The goal was to identify which of 11 crystals that contain zirconium has a bulk modulus of 134.87 GPa to within 4.00 GPa. For this purpose, the bulk modulus was calculated with PET-OMat-S in UPET 0.3.1, one candidate after another. The following table gives, for each candidate, the volume per atom known from earlier calculations.

```
candidate	structure	volume per atom (Å³)
ZrGaAu	half-Heusler	20.872
ZrVSiGe	Pmm2	16.482
ScZrMnCo	P4mm	16.017
ZrHf3Si3Ge	Pm	17.593
ZrTi2CrC4	C2/m	10.521
ZrHf2BCN	Pc	12.895
Sr2ZrVO6	P4/mmm	13.236
ZrHfC2	P4/mmm	12.793
Zr2CuPt	P4/mmm	18.102
ZrTa3C4	C2/m	11.611
Zr3CN	R3m	15.162
```

Earlier results for crystals that contain zirconium link a larger volume per atom to a lower bulk modulus in most cases, and this tendency served as a guide in choosing among them.

1. For the first candidate, ZrTi2CrC4, we obtain a bulk modulus of 227.12 GPa.
2. As the value lies above the target, the search continued with Zr3CN, which has a larger volume per atom of 15.162 Å³ and gives 162.12 GPa.
3. Going by a linear estimate through the last two results, the target lies at a volume per atom near 17.108 Å³. Among the remaining crystals, ZrHf3Si3Ge is closest with 17.593 Å³, and it gives 141.12 GPa.
4. A straight line through the last two results puts the target at a volume per atom of about 18.317 Å³. Of those left, Zr2CuPt comes nearest (18.102 Å³), and it gives 137.17 GPa.

Its value matches the target of 134.87 GPa within the tolerance, so this is the crystal that was sought.